## Finding the share of B replaced by Al that gives BN (zinc blende) a target density

At which share of B replaced by Al does the density of BN (zinc blende) reach 3.50 g/cm³, within 0.01 g/cm³? Calculations with r2SCAN in the unnamed code answer this. Calculations are available only at the following settings: 0, 25, 50, 75 and 100 %.

Starting at 25 %, the run gives 3.44 g/cm³. The result falls short of the target. A second run at 50 %, needed to find the direction, yields 3.39 g/cm³. Since the last step led away from the target, we turn to 0 % and obtain 3.50 g/cm³. This meets the target: at 0 % the value is 3.50 g/cm³, after three runs.